Among 8 crystals that contain thallium, we looked for a maximum zone-centre phonon frequency without LO shift of 77.50 cm⁻¹, within 10.00 cm⁻¹. The maximum zone-centre phonon frequency without LO shift was computed with SevenNet-0 in SevenNet for one candidate at a time.

The table below lists the mean nearest-neighbour distance of each candidate from earlier calculations.

| candidate | mean nearest-neighbour distance (Å) |
|---|---|
| CsTlPb2F6 (R3) | 2.51 |
| Tl2SeBr6 (Fm-3m) | 2.84 |
| In3TlAs4 (P3m1) | 2.68 |
| TlAgGe2O6 (R-3) | 2.03 |
| KTl2Bi (Heusler) | 3.54 |
| NaTl2Bi (Heusler) | 3.45 |
| Tl2Ag2AsCl (Pmn2_1) | 2.68 |
| RbTl2Bi (Heusler) | 3.58 |

We guided the choice by a trend seen in earlier results for crystals that contain thallium. Those with a larger mean nearest-neighbour distance mostly show a lower maximum zone-centre phonon frequency without LO shift.

The first candidate is CsTlPb2F6. Its maximum zone-centre phonon frequency without LO shift is 355.76 cm⁻¹.

The result exceeds the target. NaTl2Bi, with its larger mean nearest-neighbour distance of 3.45 Å, gives 73.48 cm⁻¹.

It is therefore the crystal we were looking for. The search took two runs.